Here the question is which of 12 crystals of space group R3m gives a band gap of 1.016 eV. A deviation of 0.100 eV is allowed. The band gap is calculated candidate by candidate, using r2SCAN+D3(BJ) in the unnamed code.

For each candidate, the mean nearest-neighbour distance has already been calculated. The values are collected below.

| candidate | mean nearest-neighbour distance (Å) |
|---|---|
| AlSbO3 | 1.886 |
| In4TeSeC2 | 2.336 |
| WO2 | 2.033 |
| Al4GaSb5 | 2.656 |
| WSe2 | 2.528 |
| Bi2TeSe2 | 2.970 |
| CSO | 1.292 |
| MoS2 | 2.400 |
| InTe | 2.813 |
| HgCdTe2 | 2.823 |
| TaS2 | 2.466 |
| WS2 | 2.404 |

For crystals of space group R3m, earlier results link two properties. When the mean nearest-neighbour distance is larger, the band gap is mostly smaller. The search follows this trend.

1. The first calculation is for HgCdTe2. It gives a band gap of 0.196 eV.
2. Too low. The next candidate needs a smaller mean nearest-neighbour distance. That is WSe2, at 2.528 Å. Its result is 1.155 eV.
3. The last two results define a straight line. That line meets the target at a mean nearest-neighbour distance near 2.571 Å. So Al4GaSb5 is next, at 2.656 Å. It yields 1.059 eV.

That is close enough to 1.016 eV. So this crystal is the answer. It took three runs.